### CdS (zinc blende): adjusting thickness of a film with (110) faces to reach a given minimum direct gap

At what thickness of a film with (110) faces does the minimum direct gap of CdS (zinc blende) reach 3.11 eV, within 0.02 eV? We answer this with PBE0@PBE calculations in GPAW 26.7.0. The geometries used here come from an earlier relaxation with PBE. Only 6.3, 10.5, 14.6 and 18.8 Å can be used as settings for the runs.

The first run, at 6.3 Å, gives 3.33 eV. Starting from an extreme setting gave a value above the target. That leaves only the settings on one side, and 14.6 Å comes next, at 2.95 eV. Between 6.3 Å and 14.6 Å the target must be crossed, so 10.5 Å comes next. It gives 3.10 eV. At 10.5 Å the result, 3.10 eV, meets the target. The search needed three runs.